We look for the share of Hf replaced by Zr at which HfSe3 (P2_1/m) has a lattice parameter a of 5.4133 Å, within 0.0020 Å. All runs use r2SCAN+rVV10 in the unnamed plane-wave code. Only the settings 0, 25, 50, 75 and 100 % are available for runs.

At 50 %, the first run gives 5.4208 Å. The value is too high, but a single run cannot tell which way to move. At 75 % we get 5.4294 Å. The last two runs, joined by a straight line, point to about 28 %. The nearest setting available is 25 %, which gives 5.4130 Å. The target, 5.4133 Å, is met within tolerance. Search complete.